A target density in crystals that contain carbon

So we have 13 crystals that contain carbon to pick from. Target density: 6.85 g/cm³, tolerance 0.30 g/cm³. Calculations are rev-vdW-DF2 in CP2K 2026.2, one crystal at a time. What we know going in is the mean atomic mass of every candidate:

| candidate | mean atomic mass (u) |
|---|---|
| Ti3WC4 (R-3m) | 46.9 |
| HfVCN (P3m1) | 63.9 |
| Si6Ge3Sn2C (Cm) | 53.0 |
| ZrHfCN (P2/m) | 73.9 |
| ZrTiCN (R3m) | 41.3 |
| ZrC (rock salt) | 51.6 |
| SiC (zinc blende) | 20.0 |
| CuCSN (R3m) | 30.4 |
| HfSiC2 (P3m1) | 57.6 |
| LiCSN (R3m) | 16.3 |
| Ta3InC (Pm-3m) | 133.9 |
| ZrSiC2 (P3m1) | 35.8 |
| Si7GeC6 (R3m) | 24.4 |

We look at earlier results for crystals that contain carbon. Those with a higher mean atomic mass mostly show a higher density. So we choose with that in mind. Start with SiC. It comes out at 3.19 g/cm³. Too low. So next we want a higher mean atomic mass. That's ZrC, at 51.6 u. It gives 6.65 g/cm³. So this is the crystal we were looking for.